For Ga4TeSe2S (P3m1), which strain along [11-20] under uniaxial stress gives a uniaxial stress of 0.84 GPa? Within 0.08 GPa is close enough. Calculations with PBE+D3(BJ) in GPAW will tell. Runs are only possible at -1, -0.5, +0.5 and +1 %.

We start at +0.5 %. The result is 0.40 GPa.

The result so far is too low. Physics gives a guide here: more stretching needs more tensile stress. Following it, we choose +1 % and obtain 0.79 GPa. That is close enough to 0.84 GPa. The search stops after two runs.